Adjusting the shear strain between [100] and [010] to obtain a chosen band gap for Y2ScInN4 (Pmmm)

The question addressed by these TPSS calculations in VASP is at which shear strain between [100] and [010] the band gap of Y2ScInN4 (Pmmm) equals 0.53 eV, within a tolerance of 0.02 eV. Only the settings 0, +2.25, +4.5 and +6.75 % were available for the runs.

At +6.75 %, the first calculation gives a value of 0.50 eV. The opening run sat at one end of the available settings, and the value it produced was too low. The remaining candidates all lie on one side, so +4.5 % comes next. Its result is 0.58 eV. Both neighbouring settings, +4.5 % and +6.75 %, miss the tolerance, although the target of 0.53 eV lies between their results. The search therefore reports +6.75 % as the closest, with 0.50 eV. Interpolating linearly between the two results gives an estimate of about +5.9 %.